Task: among 8 crystals of space group Cmmm that contain nickel, find one with a maximum zone-centre phonon frequency without LO shift of 385.46 cm⁻¹ (tolerance 7.00 cm⁻¹). Method: PBEsol, in VASP 6.6.1, one candidate per run. Bulk modulus of the candidates, from earlier calculations:

\begin{tabular}{lr}
\hline
candidate & bulk modulus (GPa) \\
\hline
In3CoNi2 & 122 \\
Al3Ni2Ru & 188 \\
Al2CoNi & 183 \\
In3Ni2Ag & 103 \\
In3Ni2Cu & 110 \\
In3Ni2Au & 112 \\
Al3Ni5 & 185 \\
MgNiF4 & 112 \\
\hline
\end{tabular}

Among crystals of space group Cmmm that contain nickel, a higher bulk modulus has mostly gone with a higher maximum zone-centre phonon frequency without LO shift in earlier results. The choice of candidate follows this trend.

The first candidate is Al3Ni2Ru. Its maximum zone-centre phonon frequency without LO shift: 399.30 cm⁻¹. The result exceeds the target. Next: Al2CoNi, whose bulk modulus is lower (183 GPa). Result: 386.59 cm⁻¹. The result matches the target 385.46 cm⁻¹, so this is the crystal looked for. The search stops after two runs.